Among 12 crystals that contain iron, one with a Debye temperature of 262.8 K, within 10.0 K, is sought. Candidates are calculated one at a time with PET-OMat-S in UPET. The table lists the volume per atom for each candidate, taken from earlier calculations.

| candidate | structure | volume per atom (Å³) |
|---|---|---|
| CrFeC2 | P-6m2 | 9.472 |
| MnFe3 | Pmm2 | 10.200 |
| Fe2Co3Au3 | P4mm | 13.964 |
| Fe6Co5Ni | Cmmm | 11.480 |
| TaAlFe2 | Heusler | 12.852 |
| FeNi3Pt4 | P-4m2 | 13.301 |
| CrFeTe2 | Imm2 | 20.973 |
| FeNi | P4/mmm | 11.193 |
| CrFePt2 | P4/mmm | 13.319 |
| Fe6SiSn2 | P-62m | 14.150 |
| MnFe14Co | Cmmm | 11.386 |
| MnFe4Co3 | Pm | 11.483 |

Among crystals that contain iron, a larger volume per atom mostly goes with a lower Debye temperature, according to earlier results. The choice of candidate follows this.

1. FeNi3Pt4 comes first. Its Debye temperature is 320.7 K.
2. The result is too high. Next is Fe6SiSn2, whose volume per atom is larger at 14.150 Å³, and it gives 263.2 K.

This crystal meets the target within the tolerance, which ends the search.